Using PBE+rVV10L in VASP 6.6.1, we search for the number of layers at which the band gap of In2SeS (R3m) equals 1.15 eV, give or take 0.05 eV. We take the structures as relaxed with PBE+D3(BJ), a separate method from the one behind the tabulated values. Since calculations could be done at 1, 2, 3 and 4 layers only, the question must be answered among these values.

We begin at 4 layers and obtain 0.74 eV.
Starting from the end of the range gave a value that was too low. That leaves settings on one side only. With 2 layers the result is 1.18 eV.
We have thus reached 1.15 eV within the tolerance, and the search finishes here.